For ZnGaInTe4 (I-4), the biaxial strain in the (001) plane that brings the in-plane stress to 1.7 GPa within 0.2 GPa was sought through calculations with PET-OMat-S in UPET 0.3.1. Calculations can be performed only at the following settings: -3, -1.5, +1.5 and +3 %.

The first run, at -3 %, gave -2.1 GPa. Because more stretching needs more tensile stress, a value that is too low indicates on which side the next setting should lie. Accordingly, +1.5 % was tried, with a result of 0.9 GPa. A straight line through the last two runs reaches the target at about +2.7 %. The nearest available setting, +3 %, gave 1.7 GPa. This result is within the tolerance, so the search was concluded.